**Tuning the minimum direct gap of Ga2CdS4 (I-4) by pressure**

For Ga2CdS4 (I-4), we search for the pressure that gives a minimum direct gap of 2.33 eV within 0.01 eV. The runs use PBEsol in VASP. Calculations are available only at 0, 1.5, 3 and 6 GPa.

At 0 GPa, the result is 2.18 eV. The search began at an end of the available settings. That result falls short of the target. The next candidate is 3 GPa, on the only side left. It yields 2.29 eV. The change was in the right direction but too small. We go further, to 6 GPa, and obtain 2.33 eV. This value is close enough to 2.33 eV. The search is complete after three runs.